Calculations with UPET 0.3.1, using PET-MAD-S 1.6, are employed to determine the strain along [100] under uniaxial stress at which the mean nearest-neighbour distance of Al3NiRu2 (Pmmm) equals 2.529 Å to within 0.001 Å. Calculations are, however, available only at 0, +0.75, +1.5 and +2.25 %, so the answer must be drawn from these settings alone.

We begin at 0 %, which gives 2.523 Å. Because stretching a crystal usually moves its atoms apart, a value that is too low indicates which side of the range to explore. The next run, at +1.5 %, yields 2.529 Å. This agrees with the target of 2.529 Å to within the tolerance, and the search ends after two runs.